Which of 13 crystals that contain fluorine has a minimum direct gap of 6.4 eV, within 0.3 eV? We calculate the minimum direct gap with HSE06@PBE in GPAW 26.7.0, one candidate at a time. Before these calculations, the crystal structures were relaxed with r2SCAN.

Each candidate comes with a known mean atomic mass, as listed below:

| candidate | mean atomic mass (u) |
|---|---|
| InF3 (ReO3 type) | 43 |
| SnPbI2F2 (P4mm) | 103 |
| BaAlBO3F2 (P-62c) | 33 |
| YOF (half-Heusler) | 41 |
| NaPF6 (Fm-3m) | 21 |
| RbNaF2 (P4/mmm) | 37 |
| AgHF2 (R-3m) | 37 |
| Sr4Cl5F3 (P-43m) | 49 |
| AlF3 (R-3c) | 21 |
| Cs2ClF (R-3m) | 80 |
| AlF3 (ReO3 type) | 21 |
| CaZnF4 (I4_1/a) | 30 |
| KMgF3 (cubic perovskite) | 24 |

To choose among the candidates, the search uses what earlier results show for crystals that contain fluorine, namely that a higher mean atomic mass mostly comes with a smaller minimum direct gap.

We begin with NaPF6 and obtain 9.8 eV.

Since the value is too high, we choose InF3, with a higher mean atomic mass of 43 u. The calculation gives 6.8 eV.

Joining the last two results by a straight line, we expect the target at a mean atomic mass of about 46 u. Sr4Cl5F3, at 49 u, lies nearest and gives 6.5 eV.

So the search ends here, with the crystal it looks for.